Finding the strain along [0001] under uniaxial stress that gives ZnSiS3 (R3c) a chosen volume per atom

The goal is the strain along [0001] under uniaxial stress at which ZnSiS3 (R3c) has a volume per atom of 17.22 Å³, to within 0.02 Å³. Each run uses PET-OMat-S in UPET 0.3.1. The available settings are -1, 0, +1 and +2 %. No others can be computed.

At 0 %, the result is 17.31 Å³.

Current value: too high. Because stretching a crystal usually gives it more volume, we move to -1 %. Result: 17.21 Å³.

Close enough to the target of 17.22 Å³. The search ends after two runs.

Between the runs, interpolation gives about -0.90 % for exactly 17.22 Å³.